Here is a search problem. For Hf4TiCN4 (R3m), at which biaxial strain in the (0001) plane does the density come to 12.370 g/cm³ within 0.040 g/cm³? The runs use PBEsol in VASP. For this exercise, a calculation can be done at -4.5, -3, -1.5 and 0 %, but not in between or beyond these values.

At -1.5 %, the first calculation gives 12.609 g/cm³. With the result too high, we use a piece of physics: stretching a crystal usually lowers its density. That puts the next setting at 0 %, and the calculation gives 12.382 g/cm³. That is close enough to the target of 12.370 g/cm³, and we can stop.